The question is which pressure brings the product of resistivity and mean free path of MoB2 (P6/mmm) to 5.092 ×10⁻¹⁶ Ω m², within 0.010 ×10⁻¹⁶ Ω m². Calculations with PBEsol in VASP answer it. The available settings are 0, 4, 8, 12 and 16 GPa. No others can be run.

The search starts at 0 GPa. The result is 5.159 ×10⁻¹⁶ Ω m². The first setting lay at the edge of the range. The resulting value was too high. The search could only continue in one direction. It continued with 4 GPa. The value there is 5.114 ×10⁻¹⁶ Ω m². Right direction, too small a step. The next setting is 8 GPa. It yields 5.065 ×10⁻¹⁶ Ω m². The search finds no suitable setting. 4 GPa and 8 GPa are adjacent, and 5.092 ×10⁻¹⁶ Ω m² lies between their results. Both miss the tolerance. The best of the two is 4 GPa, at 5.114 ×10⁻¹⁶ Ω m². A linear estimate places the target at about 5.8 GPa.